The target was a density of states near the Fermi level of 1.07 states/eV per atom for TaNbCo6 (P4/mmm), within 0.01 states/eV per atom, reached by varying the biaxial strain in the (001) plane. The calculations used LDA in VASP 6.6.1. Before these calculations, the structures were relaxed with PBEsol. Runs were possible only at -1.6, -0.8, 0, +0.8 and +1.6 %.

The search started at 0 %, which gave 1.04 states/eV per atom. One run below the target left the direction open, so the next was made at -0.8 %. It gave 1.03 states/eV per atom. From a straight line through the last two points, the target lay at about +2.40 %. A run at the nearest available setting, +1.6 %, returned 1.11 states/eV per atom. Since the results at 0 % and +1.6 % bracketed the target, +0.8 % was tried next and gave 1.07 states/eV per atom. That met the target of 1.07 states/eV per atom within the tolerance, which closed the search.